The question here is the pressure at which the volume per atom of La2V2O9 (C2/m) comes to 12.823 Å³, within 0.040 Å³. It is answered by calculations with PBEsol in VASP 6.6.1. Calculations can be done at 0, 2.5, 5, 7.5 and 10 GPa and at no other setting.

The search begins at 0 GPa, with a result of 13.059 Å³. It is known that pressure lowers the volume per atom. With the current value too high, the search continues at 2.5 GPa, which yields 12.830 Å³. The result lies close enough to 12.823 Å³, so the search stops after two runs.